Bi2Sb2Te3Se3 (Cm): the pressure that gives a chosen mean nearest-neighbour distance

The question here is the pressure at which the mean nearest-neighbour distance of Bi2Sb2Te3Se3 (Cm) comes to 2.875 Å, within 0.002 Å. It is answered by calculations with PBE+D3(BJ) in the unnamed plane-wave code. Calculations can be done at 0, 1.5, 3 and 4.5 GPa and at no other setting.

At 0 GPa, the first run gives 2.922 Å.
It is known that pressure usually brings the atoms closer together. With the current value too high, the search continues at 3 GPa, which yields 2.891 Å.
A straight line through the two latest results crosses the target near 4.5 GPa. The closest available setting is 4.5 GPa, and it yields 2.876 Å.
With this value the target of 2.875 Å is met, and no further run is needed.